Which of 12 point defects in crystals that contain nitrogen has a defect formation energy of 5.58 eV, within 0.20 eV? To find out, I calculated the defect formation energy of the candidates one at a time with PBEsol in the unnamed plane-wave code. The following table gives the outward shift of the neighbours of the candidates, taken from earlier calculations.

| candidate | crystal structure | defect | mean outward shift of neighbours (Å) |
|---|---|---|---|
| AlGa6P4N3 | R3m | N-on-P antisite (site 2 of 4), cell of 56 atoms | −0.274 |
| ZrHfTi2N4 | Pmmm | Hf-on-Zr antisite, cell of 32 atoms | −0.019 |
| ScGaN2 | R-3m | Ga vacancy, cell of 27 atoms | 0.145 |
| Sc2InN3 | P-3m1 | N vacancy (next to 6 Sc), cell of 23 atoms | 0.064 |
| Ge5SnN8 | Pm | N vacancy (site 7 of 8), cell of 27 atoms | −0.127 |
| ZrHfN2 | Pm | Hf vacancy (site 1 of 3), cell of 23 atoms | 0.103 |
| TaMoN2 | P-3m1 | Mo vacancy (site 1 of 2), cell of 31 atoms | 0.020 |
| ZrHf2NbN4 | Cmmm | N vacancy (next to 4 Hf, 1 Nb and 1 Zr), cell of 31 atoms | 0.011 |
| AlIn3N4 | P-43m | Al-on-In antisite, cell of 32 atoms | −0.207 |
| Mg4Si2GeSnN8 | P1 | Mg vacancy (site 2 of 4), cell of 31 atoms | 0.090 |
| Al2In2PN3 | Cm | Al-on-P antisite, cell of 32 atoms | 0.105 |
| Ge2N2O | Cmc2_1 | O vacancy, cell of 29 atoms | −0.265 |

Among point defects in crystals that contain nitrogen, a larger outward shift of the neighbours has mostly gone together with a higher defect formation energy in earlier results, and this guided the search.

For the N vacancy in Sc2InN3, the first candidate, the result was 4.24 eV. That is too low, so I took a crystal with a larger outward shift of the neighbours next: the Ga vacancy in ScGaN2, with an outward shift of the neighbours of 0.145 Å. It gave 5.63 eV. That result identifies the crystal I was looking for, and no further candidates were examined.